Which of the crystals of space group I-4 that contain sulfur has the wanted band gap?

This search goes through 9 crystals of space group I-4 that contain sulfur, calculating one band gap at a time with GLLB-SC in GPAW, until one comes within 0.080 eV of 2.520 eV. Note the two steps: the structures were relaxed with PBEsol, and the properties were calculated afterwards with a different method.

For every candidate, the mean atomic mass is already known. It is given in the following table.

```
candidate,mean atomic mass (u)
SiSnS4,46
SiGeS4,38
SiPbS4,61
ZnGa2S4,48
ZnHgSnS4,73
HfTiS4,59
Cu2ZnSnS4,55
ZrTiS4,45
Ga2HgS4,67
```

Earlier results for crystals of space group I-4 that contain sulfur show that those with a higher mean atomic mass mostly have a smaller band gap. We use this to guide the choice of the next candidate.

1. First, we calculate ZrTiS4. The result is 2.841 eV.
2. Too high. The next choice is ZnGa2S4, with a higher mean atomic mass of 48 u, and it yields 4.029 eV.
3. The result for ZnGa2S4 moved away from the target, against the rule of thumb. So the mean atomic mass is not all that counts. The search goes on. Since the result is above the target, we look for a higher mean atomic mass. Ga2HgS4, at 67 u, gives 2.978 eV.
4. The value lies above the target. We therefore choose a crystal with a higher mean atomic mass, namely ZnHgSnS4 (73 u), which gives 2.484 eV.

That is close enough to 2.520 eV, and the search among the crystals is complete.